## Si3Ge2Sn2C3 (R3m): biaxial strain in the (0001) plane required for a target volume per atom

The biaxial strain in the (0001) plane is sought at which Si3Ge2Sn2C3 (R3m) has a volume per atom of 16.250 Å³, within 0.050 Å³, using calculations with LDA in CP2K 2026.2. Runs could be performed at -2, -1, 0, +1 and +2 % and at no other settings.

A first calculation at 0 % gives 16.016 Å³. It is known that stretching a crystal usually gives it more volume. As the current value is too low, the next run uses +1 % and gives 16.276 Å³. The search thus ends after two runs, the target of 16.250 Å³ being met within the tolerance. Interpolation between the runs puts exactly 16.250 Å³ at about +0.90 %.